This search seeks the biaxial strain in the (001) plane for which the density of CsO2 (I4/mmm) equals 4.23 g/cm³ within 0.01 g/cm³. All runs are r2SCAN calculations in VASP. Only the settings -3.6, -2.4, -1.2 and 0 % are available for calculation.

The first run, at -1.2 %, gives 4.04 g/cm³. The last result was too low. The relevant physical fact is that stretching a crystal usually lowers its density. Accordingly, -3.6 % was chosen next. This run gave 4.23 g/cm³. The target is met within the tolerance. The search ends with this run.